### Finding the biaxial strain in the (0001) plane that gives Zn2AsI (R3m) a target mean nearest-neighbour distance

Using PBEsol in VASP 6.6.1, we looked for the biaxial strain in the (0001) plane at which the mean nearest-neighbour distance of Zn2AsI (R3m) equals 2.465 Å to within 0.002 Å. Only the settings -1, 0, +1 and +2 % are available for runs, so the search is limited to these.

At 0 %, the first calculation yields 2.468 Å. Our current value is too high. Physics points the way here: stretching a crystal usually moves its atoms apart. Following that, we moved to -1 % and obtained 2.459 Å. The target of 2.465 Å lies between the results for -1 % and 0 %, two neighbouring settings, and neither is close enough to count. The search therefore ends with 0 % as the closest setting, at 2.468 Å. Linear interpolation between the two results suggests the target would be reached at about -0.3 %.